Control of volume per atom in GaBPN (P3m1) by pressure

The aim is to find the pressure that brings the volume per atom of GaBPN (P3m1) to 11.32 Å³ with a tolerance of 0.05 Å³. Calculations are carried out at the PBE level in VASP 6.6.1. No settings other than 0, 5, 10 and 15 GPa were included in the calculations.

The first calculation, at 0 GPa, gives 12.02 Å³. The present value is too high. Because pressure lowers the volume per atom, the appropriate next setting is 10 GPa, and this yields 11.35 Å³. Agreement with 11.32 Å³ is thus achieved within the tolerance, concluding the search after two runs.